Screening crystals of space group R3m that contain hydrogen for a given density

The search looks among 16 crystals of space group R3m that contain hydrogen for one with a density of 4.3 g/cm³, within 0.1 g/cm³. Each candidate is calculated in turn with PBEsol in VASP.

Each candidate's mean atomic mass is known beforehand, as listed below.

| candidate | mean atomic mass (u) |
|---|---|
| YGe3H3O6 | 31.2 |
| LiInH2F2 | 27.0 |
| LuGe3H3O6 | 37.8 |
| LaH3C3O6 | 21.1 |
| NaHO | 13.3 |
| LiHO | 8.0 |
| MnInH3 | 34.6 |
| ScH3C3O6 | 13.8 |
| InGe3H3O6 | 33.2 |
| SrPH | 39.9 |
| BaPH | 56.4 |
| ScGe3H3O6 | 27.8 |
| AlHO2 | 15.0 |
| YH3C3O6 | 17.2 |
| BaAsH | 71.1 |
| CeH3C3O6 | 21.2 |

Among crystals of space group R3m that contain hydrogen, a higher mean atomic mass mostly goes with a higher density, according to earlier results. The search made use of this. The first candidate is MnInH3. Its density is 7.2 g/cm³. This is too high. A crystal with a lower mean atomic mass is next. This is LiHO, with a mean atomic mass of 8.0 u. It gives 1.8 g/cm³. A straight line through the last two results puts the target at a mean atomic mass of about 20.3 u. Of the remaining candidates, LaH3C3O6 comes nearest, with 21.1 u. It gives 3.3 g/cm³. By a linear estimate, the target lies at a mean atomic mass of about 29.8 u. The nearest candidate left is YGe3H3O6 (31.2 u). It gives 3.7 g/cm³. This is too low. A crystal with a higher mean atomic mass is next. This is InGe3H3O6, with a mean atomic mass of 33.2 u. It gives 4.0 g/cm³. Of the values computed in five runs, the one for InGe3H3O6 (4.0 g/cm³) came closest. By those results and the search rule, the wanted crystal should have a mean atomic mass between 33.2 u and 34.6 u. No untried candidate falls there, so the search ends without a result.